**Finding the strain along [010] under uniaxial stress at which Si3Ge3SnC (Cm) reaches a target mean nearest-neighbour distance**

This section seeks the strain along [010] under uniaxial stress that brings the mean nearest-neighbour distance of Si3Ge3SnC (Cm) to 2.191 Å, within 0.001 Å. The calculations are done with PET-MAD-S 1.6 in UPET. Only the settings -1.5, -0.75, 0, +0.75 and +1.5 % were available for the runs.

With 0 % as the first setting, the result is 2.196 Å. It is known that stretching a crystal usually moves its atoms apart. With the present value too high, the next run therefore uses −0.75 %, which yields 2.193 Å.

A straight line through the last two runs reaches the target at about −1.25 %. The nearest available setting is −1.5 %, and it gives 2.191 Å. The tolerance is satisfied at this point, which concludes the search.